Among 8 crystals of the Cu3Au type that contain magnesium, we seek one whose density of states near the Fermi level equals 0.791 states/eV per atom within 0.020 states/eV per atom, evaluating the candidates one after another with PBE in VASP. Earlier calculations provide the volume per atom for every candidate, as summarised below.

```
candidate  volume per atom (Å³)
MgZr3                    22.419
Mg3Al                    20.996
Mg3In                    22.797
MgCd3                    22.115
MgIn3                    25.375
LuMg3                    24.555
Mg3Sn                    22.600
MgAg3                    18.012
```

The choice of candidates was guided by earlier results for crystals of the Cu3Au type that contain magnesium, in which a larger volume per atom mostly came with a higher density of states near the Fermi level. The first calculation, for Mg3Al, yields 0.410 states/eV per atom. Since the result lies below the target, we turn to a crystal with a larger volume per atom, namely LuMg3 (24.555 Å³), which yields 0.789 states/eV per atom. The search thus ends with this crystal as the one that was sought.